Which of the crystals of space group Pmm2 that contain germanium has the wanted minimum optical phonon frequency

Candidates: 10 crystals of space group Pmm2 that contain germanium. Wanted: a minimum optical phonon frequency of 82.7 cm⁻¹, tolerance 2.0 cm⁻¹. The minimum optical phonon frequency is computed candidate by candidate with MACE-MPA-0 in MACE 0.3.16.

For each candidate, the bulk modulus is already known from earlier calculations. The values are:

| candidate | bulk modulus (GPa) |
|---|---|
| PdPt5Si5Ge | 178 |
| SiGe2Pb | 49 |
| NaAgGeO3 | 56 |
| Ni3Si2Ge | 167 |
| Si11Ge | 85 |
| AlGe2Sn | 64 |
| Co5PdSi5Ge | 153 |
| Ge2SnPb | 37 |
| Ge2SnPb3C2 | 59 |
| NiIrSiGe | 147 |

For crystals of space group Pmm2 that contain germanium, earlier results link bulk modulus and minimum optical phonon frequency. A higher bulk modulus mostly means a higher minimum optical phonon frequency. The next candidate is chosen on that basis.

1. The search starts with SiGe2Pb, which gives 56.4 cm⁻¹.
2. That is too low. Next comes a crystal with a higher bulk modulus: NiIrSiGe, at 147 GPa. It gives 82.5 cm⁻¹.

This crystal fits. The search is complete after two runs.